# Finding a crystal with a given bulk modulus among crystals that contain platinum

The search covers 13 crystals that contain platinum. The goal is a bulk modulus within 9.00 GPa of 216.83 GPa, computed with PBEsol in the unnamed code for one candidate after another. From earlier calculations, the candidates have the following formation energies:

```
candidate,formation energy (eV/atom)
Al3NiCuPt (Amm2),-0.5034
Cu4Pt (Immm),-0.0666
PdPtSi2 (P2_1/m),-0.6942
PtIrWMo (Pmm2),-0.3364
Pt2WMo5 (P-4m2),-0.1165
Ni2Pt2SiGe (P4mm),-0.5620
AlCu2Pt (I-4m2),-0.4864
Al4Pt (I4/mmm),-0.3794
PtRuW2 (Pmm2),-0.1291
SrPtTeO6 (P312),-1.4975
Pt2Bi3 (P6_3/mmc),-0.2209
NiPtMo2 (Pmm2),-0.1854
Cr2Pd3Pt3 (Fmmm),-0.1583
```

The choice follows a trend from earlier results for crystals that contain platinum: where the formation energy is higher, the bulk modulus is mostly higher as well. For PdPtSi2, the first candidate, the calculated bulk modulus is 182.90 GPa. This is too low, so the next candidate has a higher formation energy: Ni2Pt2SiGe, at -0.5620 eV/atom. It gives 220.94 GPa. With this result, the crystal fits the target of 216.83 GPa, and no further candidates are needed. The search took two runs.